Which of 11 crystals of space group Cm has an effective hole mass of 0.24 mₑ, within 0.01 mₑ? The effective hole mass is calculated for one candidate at a time, with r2SCAN+D4 in VASP 6.6.1. The structures used here were relaxed with r2SCAN+D3(BJ) before these calculations were made. Earlier calculations give the minimum direct gap of each candidate. The table lists these values.

```
candidate     minimum direct gap (eV)
In6Se5S                         0.886
Ga6Se5S                         1.530
BiSb3Te5Se                      0.322
In4TeSeS2                       1.003
GaIn3Se3S                       0.950
Ga3In3Te2Se4                    0.904
Bi3SbTe4S2                      0.555
GaInSeS                         1.963
Al6Se5S                         1.683
Bi3SbTe6                        0.581
Ga4Se3S                         1.589
```

Among crystals of space group Cm, a larger minimum direct gap mostly goes with a larger effective hole mass. This follows from earlier results and guides the search.

The first candidate is Bi3SbTe4S2. Its effective hole mass comes out at 0.19 mₑ. Too low. A crystal with a larger minimum direct gap is next. In6Se5S has 0.886 eV and gives 0.24 mₑ. This is the crystal we were looking for. No more candidates are needed.